**Lattice parameter a among crystals of space group R3m**

Here the target is a lattice parameter a of 4.26 Å, within 0.02 Å. There are 9 crystals of space group R3m to choose from. We work through them one at a time with RPBE+D3 in VASP.

The mean atomic mass is already known for every candidate. It is listed below.

```
candidate  mean atomic mass (u)
AlInSbP                    73.6
GaInSb2                   107.0
In2TeSe                   109.1
GaAlP2                     39.7
BiSbTeSe2                 123.3
In2O3                      55.5
Al2TeSe                    65.1
Ga2TeSe                    86.5
GaAlSb2                    85.1
```

Among crystals of space group R3m, a higher mean atomic mass mostly goes with a larger lattice parameter a. We use this to choose the next candidate. First up is Al2TeSe, with a result of 3.95 Å. A higher mean atomic mass should bring the value up. So we try Ga2TeSe, at 86.5 u. The result is 3.99 Å. Too low. The next candidate should have a higher mean atomic mass. We take In2TeSe (109.1 u), which gives 4.26 Å. This is the crystal we were looking for.